At which share of Te replaced by Se does the transverse speed of sound of ZnCd3Te3S (Amm2) reach 1.62 km/s, within 0.01 km/s? Runs with PBEsol in VASP answer this. The available settings are 0, 33.3, 66.7 and 100 %. No other setting can be run.

At 100 %, the first calculation gives 1.83 km/s. The first run used the setting at one end of the range, and its result was too high. Only settings on one side remain, so the next run used 66.7 %, which gave 1.72 km/s. The last two runs, joined by a straight line, point to about 36 %. At 33.3 %, the nearest available setting, the result is 1.66 km/s. Drawing a straight line through the last two results puts the target near 11 %. The run at 0 %, the nearest setting, gives 1.62 km/s. That result is within the tolerance, and the search stops after four runs.